## Progress on finding a wanted formation energy among crystals that contain tin

This report follows a search among 8 crystals that contain tin. The target is a formation energy of −3.150 eV/atom within 0.100 eV/atom, and we calculate each candidate with SCAN in VASP.

The table shows the volume per atom of every candidate, taken from earlier calculations.

```
candidate     structure  volume per atom (Å³)
SnSiO4           Pmn2_1                  9.84
Sr2ZrSnO6         Fm-3m                 13.79
Sn2Pb3Se5          C2/m                 28.31
Sn2SbI             P3m1                 37.81
Ca3SnSe4           Pmmm                 26.52
GeSn2C             Pmm2                 21.51
LuAuSn     half-Heusler                 23.31
Ba2ZrSnO6         Fm-3m                 14.42
```

The search relies on earlier results for crystals that contain tin, in which a larger volume per atom mostly comes with a higher formation energy. For Sn2SbI, the first candidate, we get −0.110 eV/atom. The last value lies above the target, so the next candidate needs a smaller volume per atom. We choose Ba2ZrSnO6 (14.42 Å³), which gives −3.141 eV/atom. This is the crystal in question, and the search ends after two runs.